Calculations with PBEsol in VASP are used to determine the share of Be replaced by Cd at which the maximum zone-centre vibration frequency of BeSe (zinc blende) equals 531 cm⁻¹, within 10 cm⁻¹. Runs can be performed at 0, 25, 50, 75 and 100 %, and at no other setting.

The search starts at 0 %, with a result of 610 cm⁻¹. The first run used the extreme setting at one end of the available range, and its value was already too high. Only settings on one side of it could therefore bring the value down, and the next run used 50 %, which gave 491 cm⁻¹.

A straight line through the last two runs reaches the target at about 33 %. The nearest available setting is 25 %, which gives 524 cm⁻¹. This is within the tolerance, and the search was stopped after three runs.